This memo describes a search among 11 crystals of three elements for a crystal whose band gap is 4.300 eV, within 0.100 eV. Each candidate is calculated in turn with TASK in GPAW. Before these calculations, the structures were relaxed with PBE. For each candidate, the mean atomic mass is already known and is given in the following table.

```
candidate	mean atomic mass (u)
MgZn5O6 (R3)	37.27
PbZrO3 (cubic perovskite)	69.28
Mg2ZnS3 (P-3m1)	35.03
SiGeO4 (Cmmm)	27.45
Ga3SbAs2 (Cm)	80.13
ZnCdSe2 (P3m1)	83.93
Cd5Hg3Te8 (Cm)	136.54
ZnHgS2 (P6_3mc)	82.52
Ba2SnO4 (I4/mmm)	65.34
ZnHgSe2 (P6_3mc)	105.98
GaAlAs2 (R3m)	61.64
```

In earlier results for crystals of three elements, the mean atomic mass and the band gap mostly move in opposite directions, so that a higher mean atomic mass tends to mean a smaller band gap. The candidates are picked with this in mind. Starting with ZnHgS2, the calculated band gap is 1.548 eV. This is too low, so the next candidate has a lower mean atomic mass: SiGeO4, whose mean atomic mass is 27.45 u. It gives 4.352 eV. The result lies within the tolerance, which makes this the crystal the search set out to find.